**Tuning the maximum zone-centre vibration frequency of Li (bcc) by share of Li replaced by Na**

The share of Li replaced by Na giving a maximum zone-centre vibration frequency of 186.7 cm⁻¹ ± 10.0 cm⁻¹ for Li (bcc) is sought. Runs are made with PBE in VASP. No settings other than 0, 25, 75 and 100 % can be run.

The search begins at 0 %, which gives 330.2 cm⁻¹. Since the first run, at the outermost setting, came out too high, the search is confined to the settings on one side of it. The next run, at 25 %, gave 270.2 cm⁻¹. The last two runs, joined by a straight line, put the target near 60 %. At 75 %, the nearest available setting, 185.5 cm⁻¹ is obtained. The value is within the tolerance, and the search was stopped here, after three runs.